# Adjustment of share of Zn replaced by Cd to reach a set density for MgZn3O4 (Pm)

The question was at which share of Zn replaced by Cd the density of MgZn3O4 (Pm) would be 5.797 g/cm³, with a tolerance of 0.030 g/cm³. It was answered by runs with r2SCAN in VASP. Only the settings 0, 16.7, 50, 83.3 and 100 % were open to calculation.

The search began at 50 %, where the calculation gave 5.489 g/cm³. With the result too low and no direction yet known, the next run was placed at 100 %. It gave 5.811 g/cm³. With this value inside the tolerance, the search was complete after two runs. Interpolated between the runs, 5.797 g/cm³ itself would have been obtained at about 97.8 %.